The target is a density of 7.706 g/cm³ within 0.200 g/cm³. Candidates are 11 crystals of space group P-4m2, calculated successively with MACE-MPA-0 in MACE 0.3.16. The table gives the known mean atomic mass of every candidate.

| candidate | mean atomic mass (u) |
|---|---|
| MgPbS2 | 74 |
| Hf3SiO8 | 58 |
| ZrTi2SnO8 | 36 |
| RbScZnN2 | 45 |
| KNa3Al2In2 | 49 |
| FeCoNi3Pt3 | 110 |
| HfNbGe2O8 | 45 |
| FeCo2Ni4Pd | 64 |
| BeCuS2 | 34 |
| Mg2Co3Pd3C2 | 57 |
| VGe2Sn | 79 |

For crystals of space group P-4m2, earlier results link a higher mean atomic mass mostly to a higher density. This guides the selection.

We start with FeCoNi3Pt3, whose density comes out as 13.896 g/cm³. The result exceeds the target. Next is FeCo2Ni4Pd, with a lower mean atomic mass of 64 u, which yields 9.124 g/cm³. Linear estimation suggests a mean atomic mass of about 50 u. Among those left, KNa3Al2In2 (49 u) is closest, with a result of 3.215 g/cm³. A linear estimate places the target near a mean atomic mass of 60 u. The closest remaining candidate, Hf3SiO8 at 58 u, yields 8.818 g/cm³. From a straight line through the last two points, the target lies at a mean atomic mass near 56 u. We calculate Mg2Co3Pd3C2 (57 u) and obtain 7.672 g/cm³. This crystal is the one sought, and the search ends.